Which of 12 crystals that contain bismuth has a bulk modulus of 91.84 GPa, within 2.00 GPa? The bulk modulus is calculated with MACE-MPA-0 in MACE 0.3.16, one candidate at a time. Earlier calculations provide the following formation energy for the candidates.

```json
[
  {"candidate": "Sc3BiO6", "structure": "R32", "formation energy (eV/atom)": -3.06},
  {"candidate": "ScGaBi2O6", "structure": "R3", "formation energy (eV/atom)": -2.09},
  {"candidate": "LaLuBiAs", "structure": "R3m", "formation energy (eV/atom)": -1.18},
  {"candidate": "KTl2Bi3S6", "structure": "C2/m", "formation energy (eV/atom)": -0.56},
  {"candidate": "AlGaBiSb", "structure": "R3m", "formation energy (eV/atom)": -0.06},
  {"candidate": "Li4Sc2BiSbS8", "structure": "P-1", "formation energy (eV/atom)": -1.23},
  {"candidate": "NaBi3", "structure": "Cu3Au type", "formation energy (eV/atom)": -0.15},
  {"candidate": "Cd2Ag3BiO6", "structure": "C2/m", "formation energy (eV/atom)": -0.83},
  {"candidate": "ScInBi2O6", "structure": "R-3", "formation energy (eV/atom)": -2.00},
  {"candidate": "Bi4SbIO4", "structure": "C2/m", "formation energy (eV/atom)": -0.96},
  {"candidate": "NaBiTe2", "structure": "Fdd2", "formation energy (eV/atom)": -0.53},
  {"candidate": "ZnSiBiSb", "structure": "I2_12_12_1", "formation energy (eV/atom)": 0.13}
]
```

Among crystals that contain bismuth, a higher formation energy has mostly gone with a lower bulk modulus in earlier results. The choice of candidates follows this. The search starts with Cd2Ag3BiO6, which gives 83.32 GPa. To raise the value, a candidate with a lower formation energy is taken: LaLuBiAs, at -1.18 eV/atom. The result is 60.51 GPa. LaLuBiAs does not follow the expected trend, since its result lies further from the target. The formation energy is not the only influence. The search is continued. Since the value is too low, the search moves to a lower formation energy. ScGaBi2O6, with -2.09 eV/atom, gives 91.22 GPa. The search is complete. This crystal is the one that was looked for.